To find which of 10 crystals that contain gallium has a band gap of 0.98 eV, within 0.05 eV, we run PBE+D3 calculations in GPAW on one candidate at a time. This table lists the known mean atomic mass of each candidate.

```
candidate	structure	mean atomic mass (u)
Al2GaAs3	Imm2	58.08
AlGa2InAs4	P-4m2	72.62
Ga2In2Sb3P	Amm2	95.67
Ga3Sb2As	Imm2	87.94
GaInAs2	Cm	83.60
AlGa2InP4	P-4m2	50.64
GaS	P6_3mc	50.89
GaAlAs2	R3m	61.64
GaAs	wurtzite	72.32
GaAs	R-3m	72.32
```

Among crystals that contain gallium, a higher mean atomic mass mostly goes with a smaller band gap, according to earlier results. This helps us choose.

We start with GaInAs2. Its band gap comes out as 0.00 eV. Too low. We pick a crystal with a lower mean atomic mass, Al2GaAs3 (58.08 u), and get 1.33 eV. The last two results give a linear estimate of about 64.80 u for the mean atomic mass. Of the remaining crystals, GaAlAs2, at 61.64 u, is nearest, and it gives 0.80 eV. The search ends here without a match. From the results so far and the search rule, the crystal we want should have a mean atomic mass between 58.08 u and 61.64 u, but none of the untried candidates falls in that range. The closest result was that of GaAlAs2, at 0.80 eV.